For Li2ZnSeO (P4/mmm), the strain along [100] under uniaxial stress is sought at which the volume per atom equals 13.003 Å³ within 0.010 Å³. The search uses PBE+U as implemented in the unnamed plane-wave code. Only the settings -1.2, 0, +1.2 and +2.4 % are available for these runs.

Run one is made at 0 % and gives 12.924 Å³. The value so far is too low. Since stretching a crystal usually gives it more volume, the next setting lies on the side this indicates, and +2.4 % gives 13.090 Å³. On a linear estimate from the two most recent runs, the target lies near +1.1 %. A run at +1.2 %, the nearest available setting, gives 13.006 Å³. With this the target of 13.003 Å³ is met to within tolerance, and no further runs are needed.